Which share of Te replaced by Se brings the formation energy of AlAgSiTe4 (I-4) to -0.26 eV/atom, within 0.02 eV/atom? Calculations with PBEsol, carried out in VASP 6.6.1, settle this. The available runs are limited to 0, 25, 50, 75 and 100 %.

The first run, at 50 %, gives -0.33 eV/atom. The first result is too low. A second run at 25 % is needed to see the trend, and it gives -0.26 eV/atom. The tolerance is satisfied. The search therefore ends.